# Using biaxial strain in the (010) plane to adjust the minimum direct gap of TaNbO5 (Pmc2_1)

Calculations with LAK in VASP 6.6.1 are used to answer one question: at which biaxial strain in the (010) plane does TaNbO5 (Pmc2_1) reach a minimum direct gap of 3.403 eV, within 0.010 eV? The atomic positions and cell shapes had already been relaxed with r2SCAN. The present calculations start from those structures. The available settings are limited to -1.5, 0, +1.5 and +3 %. Other settings cannot be computed.

The search begins at 0 %, and this run gives 3.293 eV. We are below the target so far. To learn which way to go, we calculate at -1.5 % as well, which gives 3.409 eV. The result lies within the tolerance, so no further runs are needed. Between the runs, an interpolation places exactly 3.403 eV at about -1.42 %.